The question: at which biaxial strain in the (010) plane does the volume per atom of Nb2W3C2N3 (Pm) reach 11.00 Å³, within 0.04 Å³? We answer it with PET-OMat-S calculations in UPET. Only 0, +1, +2 and +3 % can be used as settings.

The first run is at +3 %. It gives 11.27 Å³. The current result is too high. We know that stretching a crystal usually gives it more volume. So we move to +2 %. The result there is 11.10 Å³.

A straight line through the last two runs reaches the target at about +1.4 %. The nearest available setting is +1 %. It gives 10.92 Å³. No setting meets the target. +1 % and +2 % are neighbours, and 11.00 Å³ lies between their results. Neither result is within the tolerance. The closest is +1 %, with 10.92 Å³. A straight line between the two results reaches 11.00 Å³ at about +1.4 %.